Using PBE in VASP 6.6.1, we search for the pressure at which the density of ScTa2GaO8 (Imm2) comes to 7.395 g/cm³, allowing a deviation of 0.020 g/cm³. The setting must come from the list 0, 2.5, 5, 7.5 and 10 GPa, as these are the only values at which a run is possible.

The search opens with a run at 10 GPa. It yields 7.475 g/cm³.
The value so far is too high. Since pressure raises the density, the next run moves to 7.5 GPa, which gives 7.396 g/cm³.
Here the result reaches the target of 7.395 g/cm³ within the tolerance, and the search ends.